# Biaxial strain in the (001) plane and the volume per atom of Ba2SrTi3O9 (Pm)

The search described here concerns the biaxial strain in the (001) plane at which the volume per atom of Ba2SrTi3O9 (Pm) attains 12.593 Å³, allowing a deviation of 0.030 Å³. It relies on calculations with PBEsol, run in GPAW. Results can be obtained at -2.4, -1.2, 0, +1.2 and +2.4 %, and at no other settings.

The starting point is 0 %, which gives 12.460 Å³. It is known that stretching a crystal usually gives it more volume. As the value at this stage is too low, the search proceeds to +2.4 %, which gives 12.799 Å³. Drawing a straight line through the two most recent runs gives an estimate of about +0.9 %. Of the available settings, +1.2 % lies nearest, and the run there gives 12.596 Å³. The target of 12.593 Å³ is met at +1.2 %, where the result is 12.596 Å³. In all, three runs were made.

For reference, the runs are tabulated below in the order of their execution.

```
strain (%)	volume per atom (Å³)
0	12.460
2.4	12.799
1.2	12.596
```